### Biaxial strain in the (0001) plane required for a target minimum direct gap in YSc2In3N6 (P3m1)

Calculations with PBEsol in GPAW are used to find the biaxial strain in the (0001) plane at which YSc2In3N6 (P3m1) has a minimum direct gap of 1.510 eV, within 0.006 eV. Calculations can be carried out at -1, 0, +1 and +2 % and at no other settings.

The search is started at 0 %, where 1.553 eV is obtained.

The value exceeds the target. Since the direction is not known from a single run, a second run is made at +2 %, giving 1.460 eV.

A straight line through the last two runs reaches the target at about +0.9 %. The nearest available setting, +1 %, gives 1.512 eV.

The tolerance is met, and the search is concluded after three runs.

The table below lists every run described above, in the order performed.

| strain (%) | minimum direct gap (eV) |
|---|---|
| 0 | 1.553 |
| 2 | 1.460 |
| 1 | 1.512 |